This section looks for a crystal among 12 crystals of space group R-3m that contain tellurium whose lattice parameter a is 3.97 Å, within 0.03 Å. Candidates are calculated one after another with PBE in Quantum ESPRESSO 7.5. The following table lists the known mean atomic mass of each candidate.

```
candidate	mean atomic mass (u)
MnCuTe2	93
CoPtTe2	127
Ga2TeS	75
HgPbTe2	166
Pb4Te3Se	161
In2TeN	93
Cd7Te6Se	117
In2PTe	97
Pb5TeS4	129
Bi4Te3	174
Hg4Te3Se	158
Ba2TeO	105
```

For crystals of space group R-3m that contain tellurium, earlier results suggest that the lattice parameter a is mostly larger where the mean atomic mass is higher. Candidates are chosen with this in mind.

The first candidate is Pb4Te3Se, and its lattice parameter a comes out as 4.58 Å. The result exceeds the target. Moving to a lower mean atomic mass, the next candidate is MnCuTe2 (93 u), which gives 3.96 Å. That makes it the crystal sought, and the search stops after two runs.